**The biaxial strain in the (11-20) plane at which NbB2 (P6/mmm) reaches a target mean nearest-neighbour distance**

The aim here is to find the biaxial strain in the (11-20) plane that gives NbB2 (P6/mmm) a mean nearest-neighbour distance of 1.981 Å within 0.001 Å. All calculations were done with PBEsol in the unnamed plane-wave code. Only -1, 0, +1 and +2 % can be used as settings.

I started at 0 %, which gives 2.001 Å.

I found the value to be too high. As stretching a crystal usually moves its atoms apart, the next setting to try was -1 %, and it gave 1.981 Å. This falls within the tolerance, which ends the search after two runs.